# Biaxial strain in the (001) plane needed for the target mean nearest-neighbour distance of PbTe (NiAs type)

We look for the biaxial strain in the (001) plane at which PbTe (NiAs type) has a mean nearest-neighbour distance of 3.2328 Å, within 0.0020 Å. All runs use HSE06 in VASP 6.6.1. Runs are possible only at -4.5, -3, -1.5 and 0 %.

We start at -3 % and obtain 3.2469 Å.

So far the result is too high, and stretching a crystal usually moves its atoms apart. The search therefore moves to -4.5 %, giving 3.2326 Å.

That lies within tolerance of the target of 3.2328 Å. The search ends after two runs.